Using the unnamed code at the PBEsol level, we search for the share of Si replaced by Sn that brings the volume per atom of SiGe (wurtzite) to 23.44 Å³ within 0.40 Å³. The accessible settings are limited to 0, 33.3, 50, 83.3 and 100 %.

The first run, at 83.3 %, gives 27.14 Å³.

This is too high, and one run does not indicate the direction, so a second run at 50 % follows. It gives 24.52 Å³.

The linear estimate from the last two runs is about 36 %. At 33.3 %, nearest to it, the result is 23.31 Å³.

This lies within the tolerance of the target, so the search ends after three runs.

In order of execution, the calculations discussed above are as follows.

| share replaced (%) | volume per atom (Å³) |
|---|---|
| 83.3 | 27.14 |
| 50 | 24.52 |
| 33.3 | 23.31 |